At which biaxial strain in the (010) plane does the density of Ti2Ni2SiGe (P2_1/m) come to 6.376 g/cm³, within 0.006 g/cm³? Calculations with PET-OMat-S, run in UPET, are used to settle this. No runs can be made between the listed settings, which are -1, -0.5, 0, +0.5 and +1 %.

Starting at 0 %, the workflow obtains 6.394 g/cm³. It is known that stretching a crystal usually lowers its density. With the value so far too high, the workflow continues on the side this indicates and calculates +0.5 %, which yields 6.366 g/cm³. The settings 0 % and +0.5 % are neighbours among those available, and the target of 6.376 g/cm³ lies between their results, yet neither result falls within the tolerance. The closest is +0.5 %, with 6.366 g/cm³. A straight line between the two results reaches the target at about +0.32 %.